For PtIr5W6 (Pmm2), the pressure is to be found at which the density equals 21.147 g/cm³ to within 0.030 g/cm³. The question is answered by calculations with r2SCAN, using VASP. No settings other than 0, 2.5, 5 and 10 GPa were considered in the calculations.

The first run, at 0 GPa, gives 20.844 g/cm³. The next run used 2.5 GPa, which gave 20.990 g/cm³. This setting was chosen on the side indicated by physics, since pressure raises the density and the preceding value was too low. By a linear estimate from the last two runs, the target lies at about 5.2 GPa. The run is made at the nearest available setting, 5 GPa, and gives 21.133 g/cm³. This value lies within the tolerance, so the search was concluded after three runs.